Here the task is to find, among 10 crystals that contain indium, a crystal with a band gap of 1.866 eV, within 0.050 eV. The band gap is calculated in VASP 6.6.1 with G0W0@PBEsol, candidate by candidate. All structures used here had first been relaxed with PBE+D3(BJ). Below, each candidate is listed with its mean atomic mass, which is already known.

```
candidate   structure  mean atomic mass (u)
In2PBr            R3m                  85.1
LiInO2         P4/nmm                  38.4
In4Se3S          P3m1                  91.0
Ga3InTeSe3       P3m1                  86.1
In2SeS          P-3m1                  85.2
GaInS2          P-6m2                  62.2
GaInSe2         P-6m2                  85.6
InTeCl         P6_3mc                  92.6
InSbTe2S          R3m                 104.8
In4TeSe2S        P3m1                  97.1
```

Earlier results for crystals that contain indium show that those with a higher mean atomic mass mostly have a smaller band gap. This relation guides the choice among the candidates.

1. InTeCl is taken first, with a result of 1.229 eV.
2. To raise the value, a crystal with a lower mean atomic mass is needed. In2PBr, with 85.1 u, gives 1.642 eV.
3. Too low a result calls for a lower mean atomic mass. The choice falls on GaInS2, whose mean atomic mass is 62.2 u, and it gives 1.896 eV.

This crystal is therefore the one sought, and the search ends.